At which biaxial strain in the (001) plane does the minimum direct gap of Y2Si2O7 (C2/m) reach 5.0 eV, within 0.1 eV? Calculations with PBEsol in VASP 6.6.1 answer this. Runs can only be done at -1.5, 0, +1.5 and +3 %. Nothing in between is available.

A first run at 0 % gives a value of 4.8 eV. With the value too low and no trend from one run, the next calculation at +3 % gives 4.5 eV. The linear estimate from the last two runs puts the target near -2.0 %. We run at -1.5 %, the closest setting, and obtain 5.0 eV. This meets the tolerance, which ends the search after three runs.